The search covers 8 crystals that contain silicon and looks for a minimum optical phonon frequency of 133 cm⁻¹, allowing 3 cm⁻¹. Candidates are calculated singly with LDA, using CP2K 2026.2.

The following table gives the volume per atom of the candidates, taken from calculations made earlier.

| candidate | structure | volume per atom (Å³) |
|---|---|---|
| SiGe2Pb | P3m1 | 24.70 |
| Si2Ge3Sn | I-4m2 | 22.60 |
| SiGe3 | R3m | 21.19 |
| SiSn | wurtzite | 25.86 |
| Si3Sn | Fmm2 | 23.77 |
| Si7Pb | Amm2 | 21.32 |
| TiNiSi | half-Heusler | 13.56 |
| Si5Ge | I-4m2 | 19.89 |

For crystals that contain silicon, a larger volume per atom has mostly been found together with a lower minimum optical phonon frequency in earlier results. The search uses this to decide which candidate to calculate next.

The search starts with SiGe2Pb, and the calculation gives 42 cm⁻¹. Since the result lies below the target, a crystal with a smaller volume per atom is taken next: Si5Ge, at 19.89 Å³, which gives 114 cm⁻¹. This is too low, so the next candidate should have a smaller volume per atom. The choice is TiNiSi, whose volume per atom is 13.56 Å³, and it gives 309 cm⁻¹. After three runs, the workflow stops without a crystal that meets the target of 133 cm⁻¹. The results and the search rule both point to a volume per atom between 13.56 Å³ and 19.89 Å³, but no candidate left untried lies there. Of the crystals computed, Si5Ge came nearest, with 114 cm⁻¹.